Search for the strain along [110] under uniaxial stress that brings the phonon-limited electron mobility at 300 K of SiC (zinc blende) to 2178 cm²/(V s), within 20 cm²/(V s). The values are calculated with PBEsol in Quantum ESPRESSO. The mobility also draws on other calculations: HSE06 bands from VASP, and GGA electron–phonon couplings from Quantum ESPRESSO. The calculations can be done at -2.4, -1.6, -0.8 and 0 % and at no other setting.

The search begins at 0 %, with a result of 2053 cm²/(V s).
The first run used a setting at one end of the range. Its result was too low. Only settings on one side remain. The next run uses −0.8 % and gives 2175 cm²/(V s).
The result is close enough to the target 2178 cm²/(V s). No further run is needed.